We seek the pressure at which Cd2TeSe (P3m1) attains a volume per atom of 27.83 Å³ to within 0.20 Å³, determining it through LDA calculations in GPAW. In practice this question can only be addressed at 0, 2, 4 and 8 GPa, since these are the only settings at which runs are possible.

A calculation at 8 GPa provides the starting value of 26.42 Å³. The result so far was too low, and since pressure lowers the volume per atom, the next run used 2 GPa, which gave 28.68 Å³. Drawing a straight line through the last two points suggests roughly 4.3 GPa, so the run is made at the nearest setting, 4 GPa, which yields 27.81 Å³. The result is therefore close enough to the target, and the search concluded after three runs.